To determine which of 14 crystals that contain arsenic has an estimated Vickers hardness of 3.6 GPa (tolerance 0.1 GPa), successive GFN1-xTB calculations were performed in tblite, one candidate at a time. Values of volume per atom for each candidate, taken from earlier calculations, are listed below.

```
candidate      structure  volume per atom (Å³)
Al2Ga2SbAs3           Cm                  23.9
Al2GaAs2P             P1                  22.0
Ga2In2AsN3            Pm                  17.0
Al3Ga2InAs4P2         P1                  22.7
Al2Ga3As2P3          R3m                  22.4
AlGa2As3              Pm                  23.2
Al4As3P             P3m1                  21.5
B6SbAsP4            C222                  12.8
Al2GaAs3           I-4m2                  22.4
Ga4InAs5             I-4                  24.2
Al4SbAsP2          I-42m                  22.2
Ga4SbAsP2          P-42m                  24.3
GaAs                R-3m                  25.4
AlGa4As4P            R3m                  23.2
```

The selection relied on a trend seen in earlier results for crystals that contain arsenic, in which a larger volume per atom usually accompanies a lower estimated Vickers hardness. We began with Ga2In2AsN3, for which the estimated Vickers hardness was calculated to be 4.2 GPa. The result lies above the target. The next candidate, Al4As3P, has a larger volume per atom (21.5 Å³) and gave 4.5 GPa. The result for Al4As3P moved away from the target, contrary to the rule of thumb, which indicates that the volume per atom is not the only factor. The search was nevertheless continued. Since the value was too high, Al4SbAsP2 was calculated next, its volume per atom of 22.2 Å³ being larger. The result was 4.5 GPa. To lower the value, a candidate with a larger volume per atom was selected. AlGa2As3, with 23.2 Å³, gave 4.0 GPa. Linear estimation from the two most recent results points to a volume per atom of about 24.0 Å³. Among the remaining crystals, Al2Ga2SbAs3, with 23.9 Å³, is closest and gave 3.7 GPa. This crystal thus satisfies the target of 3.6 GPa and concludes the search.